Target: a mean nearest-neighbour distance of 2.0224 Å (tolerance 0.0010 Å) for PtO2 (Pnnm), to be reached by adjusting the biaxial strain in the (001) plane. Method r2SCAN, code VASP 6.6.1. No settings other than -2.4, -1.2, 0, +1.2 and +2.4 % can be run.

At 0 %, the result is 2.0099 Å. Value too low. The correction follows from the fact that stretching a crystal usually moves its atoms apart, so +2.4 % is run next and gives 2.0255 Å. The target is bracketed by 0 % and +2.4 %. Running at +1.2 %, in between, gives 2.0218 Å. This meets the target: +1.2 % gives 2.0218 Å. An interpolation between the runs gives about +1.39 % for exactly 2.0224 Å.